At which isotropic strain does the volume per atom of Zr (hcp) reach 22.77 Å³, within 0.10 Å³? This is answered here by calculations with PBEsol in the unnamed code. The runs were limited to -3, -2.5, -2, -1.5, -1, -0.5, 0, +0.5, +1, +1.5, +2, +2.5 and +3 %, and any answer has to be chosen from among these settings.

Run one is made at 0 %. It gives 22.47 Å³.
The value so far is too low. Since a stretched lattice has more volume per atom, the next setting to try is +3 %, which gives 24.55 Å³.
From the last two runs, a linear estimate places the target at roughly +0.43 %. The next run is at +0.5 %, the closest available setting, and yields 22.81 Å³.
This is within the tolerance, so the search ends here.